Among 12 crystals that contain germanium, one with a maximum zone-centre phonon frequency without LO shift of 244 cm⁻¹ is sought, within 30 cm⁻¹. The candidates are calculated one by one with SevenNet-l3i5 in SevenNet 0.13.0.

Each candidate has a known volume per atom from previous calculations. The table shows these values.

\begin{tabular}{lr}
\hline
candidate & volume per atom (Å³) \\
\hline
TiWSi2Ge2 (F222) & 15.0 \\
HfNiGe (half-Heusler) & 17.0 \\
Ta3Co3SiGe2 (P-6) & 14.0 \\
Si5Ge3Sn4 (Cm) & 27.4 \\
Al4GeO8 (C2/m) & 10.2 \\
NiPdGe2 (Pmn2\_1) & 15.1 \\
Sc4AlGeC2 (P-6m2) & 17.2 \\
Sc2GeTe2Se2 (I-4m2) & 26.7 \\
HgGeH6 (Fm-3m) & 11.6 \\
Al2Ga2GeO8 (Cm) & 10.8 \\
ZrGeO4 (Pmn2\_1) & 11.5 \\
Si5GeC6 (P3m1) & 10.8 \\
\hline
\end{tabular}

Among crystals that contain germanium, a larger volume per atom usually goes with a lower maximum zone-centre phonon frequency without LO shift. The search uses this to pick the next candidate. The first candidate is HgGeH6. Its maximum zone-centre phonon frequency without LO shift comes out as 1358 cm⁻¹. This lies above the target. Next is Sc2GeTe2Se2, whose volume per atom is larger, at 26.7 Å³. Its result is 229 cm⁻¹. This matches the target of 244 cm⁻¹ within the tolerance. The search ends with this crystal.